For 10 crystals that contain tin, the maximum zone-centre phonon frequency without LO shift is computed candidate by candidate with r2SCAN in VASP until one reaches 277.7 cm⁻¹ within 30.0 cm⁻¹.

Known values of mean atomic mass for all candidates are as follows.

```
candidate	mean atomic mass (u)
PbSnS2 (P4/mmm)	98
Ge3Sn (P-4m2)	84
ZrTiPd2Sn2 (P-4m2)	98
Si2SnPbO8 (Cmmm)	43
PtSn2 (fluorite)	144
SnAs (rock salt)	97
NiCuPdSn (Pmmm)	87
Si3SnO8 (Pmmm)	28
Si3Sn (R-3m)	51
FeSn (P6/mmm)	87
```

Candidates are ordered using a trend found earlier for crystals that contain tin, in which a higher mean atomic mass mostly goes with a lower maximum zone-centre phonon frequency without LO shift.

The search starts with PbSnS2: 126.2 cm⁻¹.

The result is too low. Next is a crystal with a lower mean atomic mass: NiCuPdSn, with 87 u. It gives 228.0 cm⁻¹.

A linear estimate in mean atomic mass gives about 82 u. The best match left is Ge3Sn (84 u), with 262.1 cm⁻¹.

The crystal therefore matches the target of 277.7 cm⁻¹ within tolerance, after three runs.